### Finding a crystal with a chosen effective hole mass among crystals that contain tellurium

Here we have 14 crystals that contain tellurium, and we look for one with an effective hole mass of 0.34 mₑ, within 0.05 mₑ. The effective hole mass is calculated for one candidate at a time with PBE in CP2K 2026.2.

The table below lists the band gap for each candidate, taken from earlier calculations.

```
candidate       structure  band gap (eV)
Cd4Te3Se             P3m1           0.30
Ca2TeO               R-3m           0.64
MgCdTe2             P-4m2           1.33
TiFeTe       half-Heusler           0.97
Li3NbTe4            P-43m           1.41
GePb4Te2Se3            Cm           0.39
SrLi3ScTe4          P-43m           1.87
Li3VTe4O12             P1           1.94
SnPb4Te5           I4/mmm           0.56
Mg4TeSe2S           I-42m           2.16
Cd8Te3Se2S3            Pm           0.34
Y2Te2O              P-6m2           0.56
ZrAg2PbTe4           Cmm2           0.95
Y2TeS2             I4_1md           1.70
```

Here is a helpful pattern from earlier results: among crystals that contain tellurium, the band gap and the effective hole mass mostly rise together. So we let the band gap guide our choice. For Li3VTe4O12, the first one we try, the effective hole mass is 2.14 mₑ. To bring the value down, we go to a crystal with a smaller band gap: Cd4Te3Se, at 0.30 eV. This gives 0.12 mₑ. We are below the target, which points to a larger band gap. The next candidate is SnPb4Te5, with a band gap of 0.56 eV, and it gives 0.13 mₑ. Since the result is too low, the next candidate should have a larger band gap. We take Ca2TeO (0.64 eV) and get 0.35 mₑ. This crystal matches the target of 0.34 mₑ, so we are done after four runs.